# Matching a wanted mean nearest-neighbour distance in Mn3Co3AsP2 (P-62m) by changing the shear strain between [1-100] and [11-20]

You want to know what shear strain between [1-100] and [11-20] brings the mean nearest-neighbour distance of Mn3Co3AsP2 (P-62m) to 2.303 Å, give or take 0.001 Å. I find out with PET-OMat-S in UPET. Keep in mind that the setup allows 0, +2.25, +4.5 and +6.75 % and nothing else.

Starting at +6.75 %, I get a value of 2.285 Å. A value below the target came from the very first run, which used an extreme setting. Only the settings on the opposite side are left, and +2.25 % is tried next, giving 2.298 Å. A straight line through the last two runs reaches the target at about +0.5 %. The nearest setting available is 0 %, and it gives 2.303 Å. That result is close enough to 2.303 Å, and the search ends after three runs.